The task is to find out at which biaxial strain in the (100) plane the band gap of Ba2ZrSnO6 (P4/mmm) equals 2.3 eV, within 0.1 eV, using calculations with PBEsol in FLEUR. The available settings are -1.5, 0, +1.5 and +3 %, and runs can only be done at these values.

At +1.5 %, the first calculation gives 2.0 eV. That is too low, and one run alone does not tell us which way to go, so we make a second run at −1.5 %. It gives 2.6 eV. The linear estimate from the last two runs is about 0.0 %. The closest setting we can use is 0 %, which gives 2.3 eV. With 2.3 eV at 0 %, we have reached the target of 2.3 eV, after three runs.